The search covers 12 crystals that contain lithium. Sought: a volume per atom of 21.58 Å³ within 0.60 Å³, calculated with SevenNet-l3i5+D3(BJ) in SevenNet 0.13.0, one candidate per run. Candidates with their known mean atomic mass:

| candidate | mean atomic mass (u) |
|---|---|
| LiAlO2 (P4_12_12) | 16.48 |
| RbLiBrCl (R3m) | 51.94 |
| Li2Ga2SeS3 (C2) | 41.06 |
| LiCuBr2 (P-4m2) | 57.57 |
| Na3LiS4 (P-3m1) | 25.52 |
| Li2BiCl5 (I4/m) | 50.01 |
| LiHF2 (R-3m) | 11.49 |
| Li2Ga2Se3S (C2) | 52.79 |
| Li3N (P6/mmm) | 8.71 |
| Li2SiF6 (P321) | 17.33 |
| Li4TaNb3O12 (R3) | 33.97 |
| NaLiH2S2 (Pm) | 16.01 |

Earlier results for crystals that contain lithium show that a higher mean atomic mass mostly goes with a larger volume per atom. This guides the choice of the next candidate.

Starting with Li4TaNb3O12, the volume per atom comes out as 10.73 Å³.

A higher mean atomic mass should raise the result. Candidate LiCuBr2 (57.57 u) gives 21.59 Å³.

That matches the target within tolerance. The search ends with this crystal.